# A target minimum optical phonon frequency among crystals of space group Pm

To find which of 12 crystals of space group Pm reaches a minimum optical phonon frequency of 44.7 cm⁻¹ within 4.0 cm⁻¹, calculations with PET-OMat-S in UPET 0.3.1 are made candidate by candidate. The table below summarises the bulk modulus of the candidates, known from earlier calculations.

```
candidate,bulk modulus (GPa)
AlIn2PN2,98
NiPdIr2Ge4,146
TiAlGa2P4,73
NiAg2Sn,83
CoPt3SiGe3,152
Co3IrSi4,191
AlGa4In3N8,147
Co2NiPdGe4,139
NiPd2IrSi4,163
In3BSb4,44
Zr3VB4,179
FeCo6Ni,174
```

Among crystals of space group Pm, a higher bulk modulus has mostly gone with a higher minimum optical phonon frequency in earlier results, and this guides the search.

1. To begin with, NiPd2IrSi4 is calculated and yields 92.3 cm⁻¹.
2. Since the result is too high, the next candidate has a lower bulk modulus. This is AlIn2PN2, at 98 GPa, and it gives 49.1 cm⁻¹.
3. A straight line through the last two results puts the target at a bulk modulus of about 91 GPa. Of those left, NiAg2Sn comes nearest (83 GPa), and it gives 43.4 cm⁻¹.

The crystal thus meets the target within the tolerance, and the search ended.